The question is: what biaxial strain in the (001) plane brings the volume per atom of CaLi2GeO4 (I-42m) to 10.712 Å³, to within 0.005 Å³? The calculations use r2SCAN+rVV10 in VASP. For this question, the set of allowed settings is fixed: -1.5, -1, -0.5 and 0 %.

Starting at 0 %, the calculation gives 10.781 Å³. The next run uses -0.5 % and gives 10.745 Å³. This choice follows from two facts: the value so far is too high, and stretching a crystal usually gives it more volume. A linear estimate from the last two runs puts the target near -0.96 %. We use the closest available setting, -1 %. It gives 10.714 Å³. The result meets the target of 10.712 Å³ within the tolerance. The search stops here.